# Finding a suitable effective electron mass among crystals of space group R-3m

The question was which of 9 crystals of space group R-3m would reach an effective electron mass of 0.423 mₑ, to within 0.020 mₑ. To answer it, the effective electron mass was calculated for one candidate after another with TASK, using GPAW 26.7.0. For the geometry, structures that had previously been relaxed with PBEsol were used.

Before the search, the band gap of each candidate was collected from earlier calculations:

```json
[
  {"candidate": "KInS2", "band gap (eV)": 3.331},
  {"candidate": "NaInS2", "band gap (eV)": 3.118},
  {"candidate": "KLaS2", "band gap (eV)": 3.998},
  {"candidate": "CuScO2", "band gap (eV)": 2.917},
  {"candidate": "ScGaN2", "band gap (eV)": 2.258},
  {"candidate": "NaInO2", "band gap (eV)": 3.834},
  {"candidate": "NaInSe2", "band gap (eV)": 2.251},
  {"candidate": "RbLaS2", "band gap (eV)": 4.018},
  {"candidate": "CsLaS2", "band gap (eV)": 3.863}
]
```

Since earlier results for crystals of space group R-3m mostly paired a larger band gap with a larger effective electron mass, this was used to decide which candidate to try.

The first candidate was NaInS2, with a calculated effective electron mass of 0.489 mₑ.

This was too high, so a crystal with a smaller band gap was chosen next: ScGaN2, whose band gap was 2.258 eV. It gave 0.505 mₑ.

The result for ScGaN2 moved away from the target, against the rule of thumb, which showed that the band gap was not all that mattered. The search continued. Since the result was above the target, I moved to a smaller band gap and took NaInSe2 (2.251 eV). This gave 0.416 mₑ.

This was the crystal that was being looked for, so the search ended.